I am looking for a crystal among 11 crystals that contain beryllium whose minimum direct gap is 1.719 eV, give or take 0.200 eV. Each candidate is calculated separately with WC in GPAW 26.7.0. Structural relaxation was done separately, with r2SCAN, before the calculations reported here.

The table below gives the known mean atomic mass of each candidate.

```
candidate,mean atomic mass (u)
Be5HgTe6 (Cm),84.27
BeS (zinc blende),20.54
BeO (P4_2/mnm),12.51
BeSiAs2 (I-42d),46.74
CsBe4P3 (P4/mmm),32.74
Be2C (antifluorite),10.01
BeO (wurtzite),12.51
BeTe (zinc blende),68.31
Zn3BeTe4 (P-43m),89.44
CaBe2As2 (P-3m1),41.59
MgBeHgS3 (P3m1),55.01
```

Earlier results for crystals that contain beryllium show that those with a higher mean atomic mass mostly have a smaller minimum direct gap. This relation guides the choice among the candidates.

The first calculation, for BeS, gives a minimum direct gap of 5.503 eV.

Above the target, so next comes BeTe, whose mean atomic mass is higher at 68.31 u. It gives 3.530 eV.

The value lies above the target, which points to a higher mean atomic mass. The next candidate is Zn3BeTe4, with 89.44 u, and it yields 1.641 eV.

This crystal meets the criterion, so I stopped after three runs.